This brief seeks the strain along [100] under uniaxial stress that brings the band gap of Al5InAs3P3 (P1) to 1.356 eV within 0.007 eV, using PBEsol in VASP. The choice of setting is confined to 0, +1.2, +2.4 and +3.6 %.

At +2.4 %, the first result is 1.286 eV. As the value is too low and the direction is not yet known, the next run is at +3.6 %. It yields 1.228 eV. A linear estimate from the last two runs puts the target near +1.0 %. The closest setting available, +1.2 %, gives 1.335 eV. The direction is right, the step too small. A run further on, at 0 %, yields 1.361 eV. That is close enough to 1.356 eV, and the search finishes here.